Aim of this experiment: find, among 12 crystals that contain silicon, one with an elastic constant C11 of 394.85 GPa (tolerance 10.00 GPa). Method: PET-OMAD-S in UPET 0.3.1, one candidate after the other. For each candidate, the mean nearest-neighbour distance is known from previous calculations, as listed here.

| candidate | mean nearest-neighbour distance (Å) |
|---|---|
| SiSn3C4 (P-43m) | 2.02 |
| SiS2 (I-42d) | 2.14 |
| Zn2SiSnBi4 (I-4) | 2.72 |
| Ir6Si2Ge (P-6) | 2.40 |
| TaSi5Ge6 (P-4m2) | 2.41 |
| Cd2Si (antifluorite) | 2.76 |
| LaRh2Si2 (I4/mmm) | 2.55 |
| Zn4Si3GeN8 (P-4) | 1.83 |
| ZnSiSb2 (P3m1) | 2.58 |
| Si3Sn5 (P3m1) | 2.59 |
| Si4Ge2SnC3 (P3m1) | 2.01 |
| ZrSiO4 (I4_1/amd) | 1.71 |

Earlier results for crystals that contain silicon show that those with a larger mean nearest-neighbour distance mostly have a lower elastic constant C11. This guides the choice of the next candidate.

We start with Zn2SiSnBi4 and obtain an elastic constant C11 of 56.43 GPa.

We are below the target and go to a smaller mean nearest-neighbour distance: the calculation for Zn4Si3GeN8, with a mean nearest-neighbour distance of 1.83 Å, yields 288.30 GPa.

That is too low, so a crystal with a smaller mean nearest-neighbour distance is next: ZrSiO4, with a mean nearest-neighbour distance of 1.71 Å. It gives 389.83 GPa.

The calculation for ZrSiO4 gives 389.83 GPa, which meets the target of 394.85 GPa. In total, three runs were needed.